The task is to find, among 14 crystals that contain silicon, a crystal with a minimum optical phonon frequency of 92.00 cm⁻¹, within 4.00 cm⁻¹. The minimum optical phonon frequency is computed for one candidate after another, using MACE-MPA-0+D3(BJ) in MACE 0.3.16.

Earlier calculations give the bulk modulus of each candidate. The table below lists these values.

| candidate | structure | bulk modulus (GPa) |
|---|---|---|
| HfSi2GeO8 | C2 | 16.4 |
| YNbSi2O8 | I-4m2 | 195.4 |
| SiSn3S8 | C2/m | 43.6 |
| Ca2SiGeN4 | I-4 | 132.5 |
| Mg4HfSiO8 | F-43m | 157.3 |
| HfSi4GeO12 | C2 | 29.9 |
| Ba2SiGeN4 | I-4 | 114.4 |
| SiGe2SnO8 | Cmmm | 225.4 |
| Zr2HfSiO8 | C222 | 183.3 |
| SnSiO4 | P2_1 | 28.8 |
| LuNbSi2O8 | I-4m2 | 210.8 |
| CdAg2SiTe4 | I-42m | 43.8 |
| Si4SnC5 | R3m | 200.9 |
| Ba2TiSiO6 | Fm-3m | 194.8 |

Among crystals that contain silicon, a higher bulk modulus mostly goes with a higher minimum optical phonon frequency. This is known from earlier results. It helps us choose the next candidate. The search begins with SiGe2SnO8, which gives 154.59 cm⁻¹. This is too high. So we choose a crystal with a lower bulk modulus: Ba2SiGeN4, with 114.4 GPa. It gives 95.38 cm⁻¹. This is within the tolerance. So this crystal is the one we were looking for.